### Finding the pressure that gives TiTaMoC3 (P3m1) a chosen volume per atom

Target: a volume per atom of 10.192 Å³ for TiTaMoC3 (P3m1), within 0.020 Å³. The setting to vary is the pressure. All runs use r2SCAN in VASP 6.6.1. Only 0, 4, 8, 12 and 16 GPa can be used. Other settings are not available for runs.

The first run is at 8 GPa. It gives 10.312 Å³.

So far the result is too high. Since pressure lowers the volume per atom, the search moves to 16 GPa. That run gives 10.086 Å³.

The last two runs suggest, on a straight line, a setting of about 12.2 GPa. The nearest available one is 12 GPa. At 12 GPa, the value is 10.196 Å³.

This is within the tolerance. The search ends.